A target band gap among crystals that contain nitrogen

Among 14 crystals that contain nitrogen, which one reaches a band gap of 2.682 eV within 0.100 eV? The band gap is calculated for a single candidate at a time, using optB88-vdW in SIESTA 5.4.2. Before these calculations, the structures were relaxed with a different method, rev-vdW-DF2. The table below lists the known mean atomic mass of each candidate.

| candidate | structure | mean atomic mass (u) |
|---|---|---|
| In2PN | P-6m2 | 69 |
| AlB2N3 | P6_3/mmc | 15 |
| YGa2BN4 | P3m1 | 37 |
| Ga2InBN4 | P3m1 | 40 |
| Ga7InN8 | Cmm2 | 45 |
| AlGa2BN4 | P3m1 | 29 |
| ScGa2BN4 | P3m1 | 31 |
| Ga2PN | P-6m2 | 46 |
| InB7N8 | Cmm2 | 19 |
| BN | Fmm2 | 12 |
| Al2GaBN4 | Pmm2 | 24 |
| Ga3B3As2N4 | P3m1 | 37 |
| Al3B5N8 | C2 | 15 |
| Ga3B3Sb2N4 | P3m1 | 45 |

Among crystals that contain nitrogen, a higher mean atomic mass has mostly gone together with a smaller band gap in earlier results. This helps us decide which candidate to try.

The first candidate is Al3B5N8, and its band gap comes out as 3.003 eV. To bring the result down, we choose InB7N8, whose mean atomic mass is higher at 19 u. The calculation gives 2.641 eV. This crystal meets the target of 2.682 eV within the tolerance, which ends the search after two runs.